The task is to find the biaxial strain in the (001) plane at which the mean nearest-neighbour distance of ZnAg6Si (Pmm2) reaches 2.773 Å, within 0.001 Å. r2SCAN calculations in the unnamed code provide the answer. We can run calculations only at 0, +0.75, +1.5 and +2.25 %.

At +0.75 %, the first run yields 2.766 Å. The current result is too low, and stretching a crystal usually moves its atoms apart. The search therefore tries +2.25 % next and obtains 2.779 Å. A linear estimate from the last two results points to roughly +1.56 %, so the next run goes to +1.5 %, the closest available setting, and returns 2.773 Å. This is close enough to 2.773 Å to meet the tolerance, so no further runs follow.